Selecting among films with (11-20) faces by surface energy

The aim was to identify which of 15 films with (11-20) faces had a surface energy of 1.5 J/m² within 0.1 J/m². Candidates were calculated one after the other with PBE in GPAW 26.7.0.

Prior calculations supplied the mean nearest-neighbour distance for the candidates, which is tabulated as follows.

```
candidate         crystal structure    film  mean nearest-neighbour distance (Å)
ZnSnN2(11-20)                 P-6m2   5.5 Å                                 2.07
AlCu(11-20)                 WC type   7.0 Å                                 2.51
NaCoO2(11-20)              P6_3/mmc   4.4 Å                                 1.95
CdHg2Te2S(11-20)               P3m1   4.5 Å                                 2.65
Sn2SeS(11-20)                  R-3m   6.3 Å                                 2.81
Pb2PF(11-20)                   R-3m   6.2 Å                                 2.64
ZrMoN2(11-20)                 P-6m2   7.3 Å                                 2.06
TiCu(11-20)                 WC type   8.1 Å                                 2.49
MoP(11-20)                  WC type  11.3 Å                                 2.43
Si2GeC(11-20)                   R3m   5.2 Å                                 2.01
Al2InSb3(11-20)                P3m1   4.5 Å                                 2.68
GaInBi2(11-20)                 R-3m   8.5 Å                                 3.00
Si6GeC(11-20)                  P3m1   7.4 Å                                 2.17
WMoC(11-20)                     R3m   7.5 Å                                 2.06
HfNbC2(11-20)                  R-3m   9.7 Å                                 2.18
```

Earlier results for films with (11-20) faces showed that those with a larger mean nearest-neighbour distance mostly had a lower surface energy. This trend guided the choice of candidates.

1. First, 0.5 J/m² was obtained for Sn2SeS(11-20).
2. Since the value fell short of the target, the next candidate was chosen with a smaller mean nearest-neighbour distance. The calculation for TiCu(11-20) (2.49 Å) yielded 1.5 J/m².

The result met the target of 1.5 J/m² within the tolerance, and this crystal was taken as the one sought.